This search goes through 12 crystals of space group Pm to find one with a minimum direct gap of 1.49 eV, within 0.08 eV. The minimum direct gap is calculated with PBEsol in Quantum ESPRESSO 7.5, one candidate at a time. Before these calculations, the crystal structures had been relaxed with PBE.

As a starting point, the known mean atomic mass of every candidate is listed in the table below.

| candidate | mean atomic mass (u) |
|---|---|
| Al2GaInN4 | 36.82 |
| GaIn2BN4 | 45.78 |
| HfSiGe3SnN8 | 46.80 |
| SiGe | 50.36 |
| BeCd2HgTe4 | 118.10 |
| Al2InBN4 | 29.45 |
| AlGa2InP4 | 50.64 |
| Ga8As7P | 69.58 |
| Al2Ga3InP6 | 46.98 |
| Ga3In4BN8 | 49.46 |
| Si3Ge3N8 | 29.59 |
| Sc2GaBN4 | 28.31 |

For crystals of space group Pm, earlier results show a common pattern: when the mean atomic mass is higher, the minimum direct gap is mostly smaller. Let's use that to pick candidates. Starting with HfSiGe3SnN8, the calculation yields 1.39 eV. That falls short, so the next candidate is Al2GaInN4, with a lower mean atomic mass of 36.82 u. Its result is 1.52 eV. That value is close enough to the target of 1.49 eV, and this crystal is the one the search was after. It took two runs.